Wanted is the share of Si replaced by Ge at which the Debye temperature of Si2N2O (Cmc2_1) comes to 820.5 K, give or take 20.0 K. The answer comes from calculations with SevenNet-0 in SevenNet 0.13.0. Runs are possible only at 0, 25, 50, 75 and 100 %.

The first run is at 25 % and gives 698.8 K.

The result lies below the target. The direction is not yet known from a single run. A second run at 50 % gives 602.3 K.

That moved away from the target. So the search turns to the other side, at 0 %, which gives 820.3 K.

The result is close enough to the target. No further runs are needed.